So for ZnO (zinc blende), we're looking for the share of O replaced by H where the maximum gap near the Fermi level comes out at 1.75 eV, within 0.07 eV. The runs are r2SCAN, done in VASP. We can't pick any setting we like. We can run at 0, 6.25, 12.5 and 25 %, and only there.

First run: 0 %. Result: 1.12 eV.

The first run used the extreme setting. Its value came out too low. That leaves one direction. We try 6.25 % and get 1.73 eV. Close enough to 1.75 eV. We can stop.